A target transverse speed of sound among crystals of space group Imm2

We have 12 crystals of space group Imm2 and want the one whose transverse speed of sound is 2.4 km/s, give or take 0.1 km/s. Using PBEsol in GPAW, we compute the transverse speed of sound candidate by candidate. The table below gives the mean atomic mass of each candidate, which is known beforehand.

| candidate | mean atomic mass (u) |
|---|---|
| ZnCd2Se3 | 87.9 |
| Mg6SiGeSn | 40.6 |
| Ta2SeC | 113.2 |
| Al5As4P | 46.6 |
| AlIn2SbAs2 | 88.0 |
| Al2InP3 | 43.6 |
| Al2InAs3 | 65.6 |
| Si3GeSn2 | 65.7 |
| SiGeSn2O8 | 38.8 |
| GaIn2Sb3 | 110.8 |
| Al2InSb3 | 89.0 |
| AlB2As3 | 45.6 |

Among crystals of space group Imm2, a higher mean atomic mass mostly goes with a lower transverse speed of sound, according to earlier results. That helps us pick the next candidate.

Our first calculation, for Al2InP3, gives 3.5 km/s.

Above the target, so we choose AlIn2SbAs2, whose mean atomic mass of 88.0 u is higher, and obtain 2.3 km/s.

This crystal meets the target, and we stop after two runs.